The pressure at which the volume per atom of ZnGa2Ni (P-3m1) equals 14.871 Å³ within 0.040 Å³ is sought. Calculations are carried out with PBEsol in the unnamed plane-wave code. Calculations can be performed only at 0, 2, 4 and 6 GPa.

The first run is made at 2 GPa and gives 15.135 Å³. So far the result is too high. It is known that pressure lowers the volume per atom. The search is therefore moved to 4 GPa, and 14.845 Å³ is obtained. The search therefore ends, the target of 14.871 Å³ having been reached within the tolerance after two runs. The setting at which exactly 14.871 Å³ would be reached is estimated at about 3.82 GPa by interpolating between the runs.